I look for the pressure at which the density of CsPbI3 (cubic perovskite) comes to 5.826 g/cm³, within 0.070 g/cm³, using LDA in Quantum ESPRESSO. Only the settings 0, 2, 4 and 6 GPa can be calculated here.

Starting at 6 GPa, I get 6.275 g/cm³. Because pressure raises the density and the current value is too high, the next setting to try is 4 GPa. It gives 5.985 g/cm³. The last two runs, joined by a straight line, point to about 2.9 GPa. I take 2 GPa as the nearest setting and obtain 5.642 g/cm³. I could not find a setting within the tolerance. 2 GPa and 4 GPa are adjacent settings whose results bracket 5.826 g/cm³, yet both miss it. 4 GPa comes closest, at 5.985 g/cm³. Interpolating linearly between them puts the target at about 3.1 GPa.